Among 10 crystals that contain indium, one with a formation energy of -1.71 eV/atom, within 0.06 eV/atom, is to be found. Candidates are calculated one by one with PBEsol in SIESTA. Earlier calculations give the mean nearest-neighbour distance of each candidate, listed in the table below.

```
candidate    structure  mean nearest-neighbour distance (Å)
Li4InCuSn2        R-3m                               2.7041
La3InSi          Pm-3m                               3.0392
LaInAu2O4         C2/m                               2.0829
GaInCdO4           R3m                               2.0482
InAu2         P6_3/mmc                               2.7891
GaInO3              Cm                               1.9584
GaIn3P4            R3m                               2.4836
Li3Mg2In2Ni      P-4m2                               2.7549
GaIn3N4            R3m                               2.0856
In2CO            P-6m2                               2.2490
```

Among crystals that contain indium, a larger mean nearest-neighbour distance mostly goes with a higher formation energy, according to earlier results. This helps us choose the next candidate.

Our first choice is GaInCdO4, which gives -1.60 eV/atom. Since the value is too high, we look for a smaller mean nearest-neighbour distance. GaInO3, at 1.9584 Å, gives -1.69 eV/atom. That matches the target of -1.71 eV/atom, and the search is complete.